**The mean nearest-neighbour distance of Ga7Sb3P4 (Cm) as a function of biaxial strain in the (001) plane**

We look for the biaxial strain in the (001) plane that brings the mean nearest-neighbour distance of Ga7Sb3P4 (Cm) to 2.4099 Å, to within 0.0010 Å, calculating with PET-MAD-S 1.6 in UPET. Only the settings -1.5, -0.75, 0, +0.75 and +1.5 % were available for the calculations.

Starting with 0 %, we get 2.4214 Å. The value so far is too high. Since stretching a crystal usually moves its atoms apart, the next setting should lie on the side that corrects this, so we try −1.5 %, which gives 2.4093 Å. That meets the target: at −1.5 % the value is 2.4093 Å, after two runs in total. From interpolation between the runs, exactly 2.4099 Å corresponds to roughly −1.426 %.